**Search for the thickness of a film with (100) faces that yields a target band gap in Na3AsSe4 (P-42_1c)**

The thickness of a film with (100) faces at which the band gap of Na3AsSe4 (P-42_1c) reaches 0.926 eV, within 0.040 eV, is determined from PBE calculations performed with VASP. No settings other than 7.4, 11.1, 14.8 and 18.6 Å were available for the calculations.

The first run, at 7.4 Å, gives 1.546 eV. The value from the first run at an extreme setting was found to be too high, which left settings on one side only. 14.8 Å was taken next and gave 0.798 eV. With the target enclosed by the results at 7.4 Å and 14.8 Å, the next calculation is made at 11.1 Å, between the two, and gives 0.942 eV. With this value, the target of 0.926 eV is reached within the tolerance after three runs, and the search was stopped.